**Matching a target work function within films that contain aluminium**

We screened 9 films that contain aluminium for a work function of 3.454 eV, within 0.050 eV, by calculating one candidate at a time with PBEsol in VASP. Prior calculations supplied the mean nearest-neighbour distance for the candidates, which is tabulated as follows.

| candidate | crystal structure | film | mean nearest-neighbour distance (Å) |
|---|---|---|---|
| AlGaNi2(110) | Heusler | 4.1 Å | 2.466 |
| YAl(110) | CsCl type | 15.1 Å | 3.075 |
| Al4Co3(010) | Cm | 4.1 Å | 2.347 |
| MgAl2CdPt4(001) | – | 10 Å, Cd at the surface | 2.563 |
| TaAlCuIr(110) | – | 8 Å, Ta at the surface | 2.558 |
| AlCo2Cu2(110) | Imm2 | 6.2 Å | 2.418 |
| TiAl2(001) | Cmcm | 7.5 Å | 2.706 |
| TiAlPd2(110) | – | 9 Å, Ti at the surface | 2.596 |
| TiAl(11-20) | WC type | 5.7 Å | 2.685 |

For films that contain aluminium, earlier results indicated that the work function was mostly smaller when the mean nearest-neighbour distance was larger. The choice of candidates followed this trend.

We began with MgAl2CdPt4(001), which gave 4.451 eV. The result exceeded the target, so a candidate with a larger mean nearest-neighbour distance was calculated next. For YAl(110), with 3.075 Å, the result was 3.435 eV. After two runs, YAl(110) was found to meet the target, with 3.435 eV.